The question is at which biaxial strain in the (010) plane the volume per atom of AlGa4In3As8 (Pm) reaches 25.6 Å³. A tolerance of 0.1 Å³ is allowed. Calculations with r2SCAN in VASP answer it. We can run the calculation at -1, 0, +1 and +2 %, and at no other setting.

The first run is at 0 %. It gives 24.9 Å³. The value so far is too low. We know that stretching a crystal usually gives it more volume. The next setting is therefore +2 %. It gives 25.6 Å³. This is within the tolerance. The search ends.